# SnS2 (CdI2 type): adjusting pressure to reach a given elastic constant C33

The aim is to find the pressure at which SnS2 (CdI2 type) has an elastic constant C33 of 37 GPa to within 1 GPa, using PBE+D3(BJ) in Quantum ESPRESSO. We can carry out calculations at 0, 0.5, 1 and 1.5 GPa, and at no other settings.

Starting at 0 GPa, we obtain 31 GPa. The opening run used the end setting and fell short. Only one side of the range is left to try, so the next run uses 1 GPa, giving 43 GPa. Drawing a straight line through the last two results suggests about 0.50 GPa. The nearest setting we can use is 0.5 GPa, giving 37 GPa. That is within the tolerance of the target, so the search stops here.

The table below summarises each run in turn, in the order carried out.

\begin{tabular}{lr}
\hline
pressure (GPa) & C33 (GPa) \\
\hline
0 & 31 \\
1 & 43 \\
0.5 & 37 \\
\hline
\end{tabular}